A search was made for the share of Rb replaced by K at which the mean nearest-neighbour distance of Rb3Bi (Fm-3m) equals 3.71 Å to within 0.01 Å, using PET-MAD-S 1.6 as implemented in UPET 0.3.1. Only the settings 0, 33.3, 66.7 and 100 % can be examined, as the runs are restricted to these values.

Starting at 0 %, the calculation gives 3.88 Å. With the first run placed at one end of the range of settings and its result too high, the remaining candidates all lay on one side, and the following run, at 66.7 %, gave 3.75 Å.

From the last two runs, a linear estimate puts the target at roughly 87 %. The closest setting that can be used is 100 %, where the value is 3.72 Å. This lies within the tolerance, and the search ended there.

A summary of every run described above, listed in chronological order, is provided in the table below.

```
share replaced (%),mean nearest-neighbour distance (Å)
0,3.88
66.7,3.75
100,3.72
```